# Searching crystals of space group P4/mbm for a crystal of given density of states near the Fermi level

The task is to find which of 14 crystals of space group P4/mbm reaches a density of states near the Fermi level of 1.09 states/eV per atom ±0.03 states/eV per atom. Candidates are run one by one with r2SCAN in VASP.

Here are the candidates with their mean nearest-neighbour distance, taken from earlier calculations:

| candidate | mean nearest-neighbour distance (Å) |
|---|---|
| Sc2Ni2Sn | 2.613 |
| Zr3Si2 | 2.649 |
| ScB2C2 | 1.712 |
| La3Si2 | 2.909 |
| Al2Mo3 | 2.531 |
| Mo3P2 | 2.483 |
| Th3Al2 | 3.033 |
| Th3Ge2 | 2.970 |
| Hf3Ge2 | 2.698 |
| LiSc2Ga2 | 2.709 |
| KAsTe2 | 2.984 |
| La2InCu2 | 2.864 |
| FeRe2B2 | 2.087 |
| LiRh2Si2 | 2.493 |

Going by past results for crystals of space group P4/mbm, those with a larger mean nearest-neighbour distance mostly show a higher density of states near the Fermi level, and the candidate is chosen accordingly. Al2Mo3 goes first and gives a density of states near the Fermi level of 0.75 states/eV per atom. As the value fell short of the target, Th3Al2, whose mean nearest-neighbour distance is larger at 3.033 Å, was calculated next and gave 1.11 states/eV per atom. This crystal fits, so the search stops.